Candidate search by mean nearest-neighbour distance across crystals that contain tin

Question: which of 11 crystals that contain tin has a mean nearest-neighbour distance of 2.118 Å, within 0.040 Å? The mean nearest-neighbour distance is calculated for one candidate at a time with PBE in the unnamed code. Known values of mean atomic mass for all candidates are given in the following table.

| candidate | mean atomic mass (u) |
|---|---|
| Si2SnPb5 (P3m1) | 151.36 |
| NiPdSn2 (Pmc2_1) | 100.63 |
| Ti5SnAs6 (C2/m) | 67.30 |
| Fe3GeSn (R3m) | 71.78 |
| SiGeSn4C4 (I-4) | 62.36 |
| Mn3Co3Sn2 (Amm2) | 72.38 |
| Sr3CaHg2Sn2 (P-4m2) | 117.69 |
| SiSn11 (Cm) | 111.16 |
| NiAgSnSb (Pmn2_1) | 101.76 |
| GaSn (CsCl type) | 94.22 |
| ZrHfSn2O8 (Pmmm) | 52.93 |

Earlier results for crystals that contain tin show that those with a higher mean atomic mass mostly have a larger mean nearest-neighbour distance. This guides the choice of candidates.

The first candidate is Si2SnPb5, and its mean nearest-neighbour distance comes out as 2.755 Å. The value is above target. A lower mean atomic mass should help, so NiAgSnSb (mean atomic mass 101.76 u) was run next and gives 2.675 Å. Next, ZrHfSn2O8, picked for its lower mean atomic mass of 52.93 u because the last value was too high. It returns 2.099 Å. This is the crystal the search was looking for, so it ends here.